# Determination of the pressure at which ZnCdSe2 (P-4m2) attains a prescribed volume per atom

The following question is considered: at which pressure is a volume per atom of 23.06 Å³ obtained for ZnCdSe2 (P-4m2), within 0.10 Å³? It is answered by calculations with Stillinger-Weber in LAMMPS. The settings open to calculation are restricted to 0, 2, 4 and 6 GPa.

The first run, at 0 GPa, gives 25.11 Å³. The value obtained so far is too high. Since pressure lowers the volume per atom, the next run is made at 4 GPa, which gives 23.63 Å³.

A straight line through the last two runs reaches the target at about 5.5 GPa. The nearest available setting is 6 GPa, which gives 23.03 Å³. The deviation from the target of 23.06 Å³ is within the tolerance, so the search stops here, after three runs in all.